We search for the share of Sc replaced by Ga that brings the volume per atom of ScN (rock salt) to 10.50 Å³ within 0.09 Å³, using PBE in Quantum ESPRESSO. Runs are available at 0, 25, 50, 75 and 100 % and at no other setting.

A first calculation at 100 % gives 9.72 Å³. Because the first run sits at an extreme setting and falls short of the target, every remaining candidate lies on one side of it. The next run uses 75 % and yields 10.30 Å³.

The step helps but not enough. A run further on, at 50 %, returns 10.77 Å³. Settings 50 % and 75 % are neighbours, and their results enclose the target of 10.50 Å³. Neither result lies within the tolerance, so the search stops without a match. The nearest result belongs to 75 % (10.30 Å³), and a straight line between the two reaches 10.50 Å³ at roughly 64 %.